# Finding a target volume per atom among crystals of space group P2_1/m

We search 13 crystals of space group P2_1/m for a volume per atom of 36.152 Å³, within 0.800 Å³. Each candidate is calculated in turn with PET-MAD-S 1.6 in UPET 0.3.1. We already know the mean atomic mass of every candidate. The values are listed here.

```
candidate  mean atomic mass (u)
Si2GeP4                      36
Si5Sn                        43
BaSb2                       127
ZrHfSi2                      81
LaAsS3                       62
NaHO                         13
VMoGe4                       73
LaAsTe3                     119
CdSb2                       119
LaAsSe3                      90
SiGe2Sb4                     94
K2BiPCO7                     37
NiPtSiGe                     89
```

Earlier results for crystals of space group P2_1/m show that those with a higher mean atomic mass mostly have a larger volume per atom. This guides the choice of candidate. The search begins with LaAsTe3, which gives a volume per atom of 31.091 Å³. This lies below the target. We therefore try BaSb2, whose mean atomic mass is higher, at 127 u. Its result is 36.208 Å³. This crystal meets the target of 36.152 Å³. No more candidates need testing.